The question is at which thickness of a film with (11-20) faces the mean nearest-neighbour distance of Ca2PI (R-3m) reaches 2.910 Å, within 0.006 Å. It is answered by calculations with PBE in Quantum ESPRESSO. At settings other than 4.3, 8.6, 12.9 and 17.2 Å, no runs could be done.

A first run is made at 8.6 Å. It gives 2.877 Å. As the value is too low and its dependence on the setting is not yet known, a second calculation is performed at 17.2 Å. It yields 2.929 Å.

Between 8.6 Å and 17.2 Å the result passes the target. A run at the intermediate setting 12.9 Å gives 2.909 Å. The deviation from the target is now within the tolerance, and the search is concluded.